### Finding the biaxial strain in the (0001) plane that gives In5Sb2As2P (R3m) a chosen in-plane stress

The aim is to find the biaxial strain in the (0001) plane at which the in-plane stress of In5Sb2As2P (R3m) reaches 1.462 GPa, within 0.300 GPa. Calculations with PET-OMat-S in UPET 0.3.1 answer this. Only the settings -3, -1.5, +1.5 and +3 % are accessible in the calculations.

The search begins at -1.5 %, which gives -1.355 GPa. It is known that more stretching needs more tensile stress. With the current value too low, this fixes the side on which the next setting lies. The run at +1.5 % gave 1.268 GPa. The result meets the target of 1.462 GPa within the tolerance. No further run is needed, and the search ends after two runs.